We're looking among 10 crystals of space group C2 for one with a band gap of 0.9 eV, give or take 0.2 eV. Each candidate is calculated with r2SCAN in VASP, one after the other.

So before starting, here is the mean nearest-neighbour distance of each candidate, as found in earlier calculations.

```
candidate     mean nearest-neighbour distance (Å)
TiGeSn2Se4S4                                2.323
CuAg5As2S8                                  2.312
Nb3AsP2                                     2.543
Sc6AlGaN8                                   2.175
ZrTiSi3Ge                                   2.618
Ta2SiGe3                                    2.584
LuYSc2Ta4O16                                1.954
LuYSi2O7                                    1.737
Zn4SiSn3As8                                 2.439
Mg4Hg2Te4SeS                                2.666
```

For crystals of space group C2, the mean nearest-neighbour distance and the band gap have mostly moved in opposite directions in earlier results: a larger mean nearest-neighbour distance, a smaller band gap. That tells us where to look next. So we try CuAg5As2S8 first, and the band gap is 0.6 eV. The value is below the target, so we move to Sc6AlGaN8, with its smaller mean nearest-neighbour distance of 2.175 Å. It gives 0.9 eV. So this crystal is the match, and the search ends after two runs.